To find which of 13 crystals that contain magnesium reaches a maximum zone-centre phonon frequency without LO shift of 812.30 cm⁻¹ (within 20.00 cm⁻¹), I ran MACE-MPA-0+D3(BJ) in MACE 0.3.16 on one candidate after another.

Here is the bulk modulus for each candidate, taken from earlier calculations:

```json
[
  {"candidate": "Li2Mg2CO", "structure": "R3m", "bulk modulus (GPa)": 91.96},
  {"candidate": "Mg2AlAgSe4", "structure": "I-42m", "bulk modulus (GPa)": 53.51},
  {"candidate": "Mg2Al3GaO8", "structure": "Cm", "bulk modulus (GPa)": 177.02},
  {"candidate": "MgZnSe2", "structure": "P3m1", "bulk modulus (GPa)": 54.59},
  {"candidate": "Mg4ZrTiO8", "structure": "C2/m", "bulk modulus (GPa)": 157.38},
  {"candidate": "Mg4TiSiO8", "structure": "F-43m", "bulk modulus (GPa)": 168.33},
  {"candidate": "MgZnCdS3", "structure": "P3m1", "bulk modulus (GPa)": 63.36},
  {"candidate": "MgZn6O7", "structure": "C2/m", "bulk modulus (GPa)": 188.06},
  {"candidate": "MgZn4O5", "structure": "R3m", "bulk modulus (GPa)": 135.59},
  {"candidate": "MgZnFeH6", "structure": "F-43m", "bulk modulus (GPa)": 130.56},
  {"candidate": "MgCd2Te2Se", "structure": "Cm", "bulk modulus (GPa)": 41.55},
  {"candidate": "Mg2ZnCl6", "structure": "C2/m", "bulk modulus (GPa)": 30.69},
  {"candidate": "MgSnS2", "structure": "I4mm", "bulk modulus (GPa)": 59.44}
]
```

Among crystals that contain magnesium, a higher bulk modulus has mostly gone with a higher maximum zone-centre phonon frequency without LO shift in earlier results. I relied on that when picking candidates. First I calculated MgZn4O5 and got 566.38 cm⁻¹. That is too low. The next candidate has a higher bulk modulus. It is Mg4TiSiO8, at 168.33 GPa, and it gives 804.61 cm⁻¹. So this is the crystal I was looking for.